Here the task is to tune the biaxial strain in the (010) plane until the band gap of W3MoS8 (Imm2) is 1.102 eV, within 0.007 eV. The runs are done with r2SCAN in Quantum ESPRESSO. All calculations start from structures relaxed beforehand with r2SCAN+D3(BJ). The available runs cover -3, -2, -1 and 0 %, and no other settings.

The calculation at 0 % comes out at 1.059 eV. Our first run sat at the end of the range of settings, and its value came out too low. Only settings on one side remain, so we try -2 % next, which gives 1.146 eV. Drawing a straight line through the last two results, we expect the target at about -1.0 %. We run at the closest available setting, -1 %, and get 1.105 eV. That meets the target of 1.102 eV within the tolerance, and the search ends.